## Search over biaxial strain in the (100) plane for a target maximum zone-centre phonon frequency without LO shift in RbN3 (P4/mmm)

This section follows a search for the biaxial strain in the (100) plane that brings the maximum zone-centre phonon frequency without LO shift of RbN3 (P4/mmm) to 2159.33 cm⁻¹, with a tolerance of 0.40 cm⁻¹, based on PBEsol runs in Quantum ESPRESSO. Runs are available at -1.5, 0, +1.5 and +3 % and at no other settings, which means the setting in question can only be one of these.

The initial run is made at -1.5 % and gives 2161.43 cm⁻¹.

The first run sat at one end of the available settings, and its value came out too high. That left settings on one side only, so the search moved to 0 %, which gave 2159.21 cm⁻¹.

That is close enough to 2159.33 cm⁻¹ to fall within the tolerance, and no further runs were needed.

Interpolated between the runs, the setting for exactly 2159.33 cm⁻¹ comes to about -0.08 %.